# Si4Ge5Pb2C (P3m1): matching a target lattice parameter a by varying the pressure

The task was to set the pressure so that Si4Ge5Pb2C (P3m1) had a lattice parameter a of 3.370 Å, within 0.005 Å. Calculations with r2SCAN+rVV10 in VASP 6.6.1 answered it. Runs were possible only at 0, 1.5, 3, 4.5 and 6 GPa.

A first run at 0 GPa came out at 3.454 Å. Pressure usually shortens the lattice parameters. The value so far was too high, so this fixed the side to search. We ran 3 GPa and obtained 3.396 Å. Fitting a straight line to the last two points gave about 4.3 GPa. At 4.5 GPa, the nearest available setting, the value was 3.369 Å. The run at 4.5 GPa gave 3.369 Å and met the target. We stopped after three runs.

The runs were as follows, in order.

| pressure (GPa) | a (Å) |
|---|---|
| 0 | 3.454 |
| 3 | 3.396 |
| 4.5 | 3.369 |